**Search among crystals that contain calcium for a specified cohesive energy**

Which of 11 crystals that contain calcium has a cohesive energy of 4.334 eV/atom, to within 0.100 eV/atom? Candidates are calculated one after another with RPA@HF in VASP. The crystal structures had been relaxed with r2SCAN before these calculations were performed. Each candidate is listed below with its previously known mean atomic mass.

```
candidate	structure	mean atomic mass (u)
Ca2CdO3	P-3m1	40
Cs2Ca2SbAs	P4mm	90
CaSe	zinc blende	60
CaF2	Pnnm	26
CaBiAsO6	P312	47
CaC2	P4_2/mnm	21
CaSe	P6_3/mmc	60
Ca2SiGeN4	I-4	30
CaTe	NiAs type	84
CaF2	P6_3/mmc	26
Cs2Ca2AsP	P4mm	75
```

Earlier results for crystals that contain calcium show that those with a higher mean atomic mass mostly have a lower cohesive energy. This trend guides the choice of the next candidate.

1. The search begins with CaTe, for which the calculated cohesive energy is 3.746 eV/atom.
2. Too low. The search turns to Cs2Ca2AsP, whose mean atomic mass of 75 u is lower, and finds 2.668 eV/atom.
3. For Cs2Ca2AsP the value moved in the wrong direction. This indicates that the mean atomic mass does not fully determine the result, and the search goes on. With the value too low, Ca2SiGeN4 is chosen next for its lower mean atomic mass of 30 u. The calculation returns 4.637 eV/atom.
4. The straight line defined by the last two results meets the target at a mean atomic mass of approximately 37 u. The next calculation is therefore for Ca2CdO3, whose mean atomic mass of 40 u is the closest available, and it gives 4.384 eV/atom.

With this result inside the tolerance, the crystal sought has been found after four runs.